The search covers 12 films with (110) faces. The goal is an electron affinity of 1.7 eV, within 0.1 eV. One by one, candidates get a PBEsol calculation in GPAW.

Earlier calculations supply one number per candidate: its mean nearest-neighbour distance. The table gives these numbers.

| candidate | crystal structure | film | mean nearest-neighbour distance (Å) |
|---|---|---|---|
| K2AgF3(110) | – | 11 Å, Ag at the surface | 2.47 |
| ZnS(110) | zinc blende | 9.5 Å | 2.28 |
| ZnSe(110) | – | 10 Å, Se at the surface | 2.40 |
| ZrGeTe4(110) | Cmc2_1 | 7.7 Å | 2.71 |
| Ge2N2O(110) | Cmc2_1 | 14.8 Å | 1.80 |
| HfTiSe4(110) | I4_1/amd | 6.2 Å | 2.46 |
| ZnSnP2(110) | I-42d | 6.0 Å | 2.38 |
| CdTe(110) | zinc blende | 9.3 Å | 2.76 |
| RbBr(110) | rock salt | 9.7 Å | 3.33 |
| Ge3C2(110) | Imm2 | 8.1 Å | 2.03 |
| SnSe(110) | rock salt | 8.4 Å | 2.76 |
| CdO(110) | zinc blende | 3.6 Å | 2.07 |

Among films with (110) faces, a larger mean nearest-neighbour distance mostly goes with a smaller electron affinity, according to earlier results. The search uses this to pick the next candidate.

The search begins with ZnSnP2(110). The calculation gives 5.1 eV. The result is above the target. We turn to a crystal with a larger mean nearest-neighbour distance: RbBr(110), at 3.33 Å. Its result is 1.7 eV. This is the crystal the search was looking for.